Locating a specified ionisation energy among films that contain nitrogen

Which of 9 films that contain nitrogen has an ionisation energy of 6.0 eV within 0.1 eV? Candidates are calculated one at a time with rev-vdW-DF2 in CP2K 2026.2. The crystal structures were relaxed beforehand with a different method, r2SCAN. Band gap for each candidate, from earlier calculations:

```
candidate          crystal structure    film  band gap (eV)
Sc3In2N5(010)                   Immm   6.8 Å           1.24
Ga2In2AsN3(11-20)                R3m   3.5 Å           1.57
ScAl5N6(010)                    C2/m   8.8 Å           0.82
GaAlN2(010)                       Cm   6.3 Å           2.28
MgSiN2(010)                   Pna2_1  12.9 Å           2.95
Sc3AlN4(11-20)                  R-3m   6.2 Å           1.15
Sn3N4(0001)                   P6_3/m   3.4 Å           1.19
AlGa3PN3(010)                     Cm   8.3 Å           1.19
AlBN2(11-20)                     R3m   4.3 Å           1.12
```

The choice of candidate follows a trend seen in earlier results for films that contain nitrogen. There, a larger band gap mostly comes with a higher ionisation energy.

The first candidate is ScAl5N6(010), with an ionisation energy of 4.8 eV. The result is below the target, so the next candidate has a larger band gap: GaAlN2(010), at 2.28 eV. It gives 6.0 eV. This is the crystal sought, and the search ends.